Setting the lattice parameter a of Ge3Sn3As8 (R-3m) through the pressure

At which pressure does the lattice parameter a of Ge3Sn3As8 (R-3m) reach 7.8832 Å, within 0.0040 Å? We answer this with r2SCAN+D3(BJ)-ATM calculations in the unnamed code. The available settings are 0, 0.5, 1 and 2 GPa. No other settings can be run.

We start at 0 GPa. The result is 7.9179 Å. The current result is too high. It is known that pressure usually shortens the lattice parameters. This points to 0.5 GPa, which gives 7.8989 Å.

A straight line through the last two runs reaches the target at about 0.91 GPa. The nearest available setting is 1 GPa. It gives 7.8809 Å. That is close enough to 7.8832 Å. No further runs are needed.